The band gap of BeO (wurtzite) depends on the biaxial strain in the (0001) plane. Which biaxial strain in the (0001) plane gives 7.36 eV, within 0.02 eV? PBEsol calculations in VASP 6.6.1 are used to find out. Runs are available only at -1, -0.5, 0, +0.5 and +1 %.

The first run is at 0 %. It gives 7.47 eV.

The result is too high. One point does not give a direction. So the next run is at +1 %, giving 7.25 eV.

A linear estimate from the last two runs puts the target at about +0.50 %. The next run is at +0.5 %, the nearest setting. Result: 7.36 eV.

This is within the tolerance. The search ends.